## A target longitudinal speed of sound among crystals that contain indium

We seek a crystal among 10 crystals that contain indium with a longitudinal speed of sound of 5.117 km/s, within 0.100 km/s. The longitudinal speed of sound is computed for one candidate at a time. The calculations use SevenNet-0+D3(BJ) in SevenNet. The table below lists the known mean atomic mass of each candidate.

| candidate | structure | mean atomic mass (u) |
|---|---|---|
| InN | wurtzite | 64.41 |
| Sr2TaInO6 | P4/mmm | 56.70 |
| AlGaInP3 | Cm | 50.74 |
| AlGaIn2S6 | P-6m2 | 51.87 |
| In2Pb2O5 | Ima2 | 80.45 |
| Al2InP3 | Imm2 | 43.62 |
| In2HgS4 | I-4 | 79.78 |
| LuGa2InO6 | P-3m1 | 52.52 |
| GaInCu2O4 | P-3m1 | 46.95 |
| YScInN3 | Cmmm | 48.45 |

Earlier results for crystals that contain indium show a pattern. Those with a higher mean atomic mass mostly have a lower longitudinal speed of sound. This guides the choice. The first calculation is for GaInCu2O4. It yields 5.369 km/s. Too high. The next candidate needs a higher mean atomic mass. We take AlGaInP3, at 50.74 u. The result is 5.578 km/s. AlGaInP3 breaks the rule of thumb. Its result moved away from the target. The mean atomic mass does not settle the matter alone. We keep searching. Since the value is too high, Sr2TaInO6 is taken next for its higher mean atomic mass of 56.70 u. The result is 6.051 km/s. The value for Sr2TaInO6 moved further from the target. The tendency with mean atomic mass does not hold here. The search proceeds. As the result exceeds the target, the next candidate has a higher mean atomic mass. InN (64.41 u) yields 5.174 km/s. This crystal fits. The search is complete after four runs.